A search was made among 9 crystals of space group I-4 for a band gap of 0.92 eV, within 0.10 eV, with each candidate calculated in turn using PBE in VASP.

Earlier calculations had already provided the mean nearest-neighbour distance for each candidate, as shown below.

```
candidate   mean nearest-neighbour distance (Å)
LiAlSi2N4                                  1.81
MgSi2GeP4                                  2.34
BaSrTiSnO6                                 2.15
Al4GaSb5                                   2.70
SrCaZrTiO6                                 2.10
ZnGa2Se4                                   2.46
BaSrAu4O8                                  2.12
ScTaGe2O8                                  1.85
VZn2InAs4                                  2.45
```

For crystals of space group I-4, previous results indicated that the mean nearest-neighbour distance and the band gap mostly moved in opposite directions, those with a larger mean nearest-neighbour distance having a smaller band gap. This informed the selection.

1. The first calculation, for BaSrAu4O8, yielded 1.44 eV.
2. The value lay above the target, so the search moved to a larger mean nearest-neighbour distance. For BaSrTiSnO6, with 2.15 Å, the calculation gave 2.74 eV.
3. Contrary to the rule of thumb, the calculation for BaSrTiSnO6 led away from the target. The mean nearest-neighbour distance was therefore not a complete guide. As the value exceeded the target, the next candidate was ZnGa2Se4, whose mean nearest-neighbour distance was larger at 2.46 Å. The result was 1.38 eV.
4. Being too high, the result led to the choice of Al4GaSb5, a crystal with a larger mean nearest-neighbour distance of 2.70 Å, which yielded 0.94 eV.

The value agreed with the target of 0.92 eV, so this crystal was taken as the one sought.